Target minimum direct gap for PbTiO3 (P4mm): search over pressure

Task: find the pressure at which the minimum direct gap of PbTiO3 (P4mm) reaches 2.2 eV, within 0.1 eV. Each run calculates the minimum direct gap with PBE in VASP. The available settings are 0, 4, 8 and 16 GPa. Runs at other settings are not possible.

At 0 GPa, the first calculation gives 2.9 eV. The first run was made at an end of the range, and its value exceeds the target. This leaves settings on one side only, and 8 GPa, run next, gives 1.9 eV. Drawing a straight line through the last two runs puts the target at about 5.6 GPa. The run at 4 GPa, nearest to it, gives 2.2 eV. With this result inside the tolerance, the search for 2.2 eV is complete.